The task is to find which of 13 films with (11-20) faces that contain oxygen has an electron affinity of 3.16 eV, within 0.10 eV. The electron affinity is calculated for one candidate at a time with HSE06 in VASP 6.6.1. Values of band gap for each candidate, from earlier calculations, are listed below.

| candidate | crystal structure | film | band gap (eV) |
|---|---|---|---|
| SrTa2O6(11-20) | P-31m | 10.6 Å | 5.83 |
| MgTiO3(11-20) | R3c | 7.6 Å | 4.76 |
| Sr2ScBiO6(11-20) | R-3 | 11.6 Å | 2.88 |
| CuScO2(11-20) | R-3m | 9.6 Å | 3.62 |
| ZnSiO3(11-20) | R-3 | 9.5 Å | 4.77 |
| GaSiO3(11-20) | P-31m | 9.4 Å | 4.77 |
| SrGeTeO6(11-20) | P312 | 5.1 Å | 3.90 |
| Y2ZnNiO6(11-20) | R-3 | 10.9 Å | 2.03 |
| Mg2ZnCdO4(11-20) | P3m1 | 8.3 Å | 2.89 |
| GaBiTeO6(11-20) | P312 | 10.4 Å | 3.53 |
| CdSnO3(11-20) | R3c | 11.1 Å | 2.22 |
| La2MgHfO6(11-20) | R-3 | 11.4 Å | 5.17 |
| La2MgMnO6(11-20) | R-3 | 11.0 Å | 3.19 |

The selection uses a trend from earlier results for films with (11-20) faces that contain oxygen: where the band gap is larger, the electron affinity is mostly smaller.

First run: Mg2ZnCdO4(11-20), with an electron affinity of 3.45 eV. Too high. Moving to a larger band gap, the next run is La2MgMnO6(11-20) (band gap 3.19 eV), with a result of 3.82 eV. Contrary to expectation, La2MgMnO6(11-20) lies further from the target. Factors other than the band gap evidently matter, and the search goes on. Since the value is above the target, SrGeTeO6(11-20) is chosen next for its larger band gap of 3.90 eV. It yields 3.20 eV. With this result the target of 3.16 eV is met. This is the crystal sought.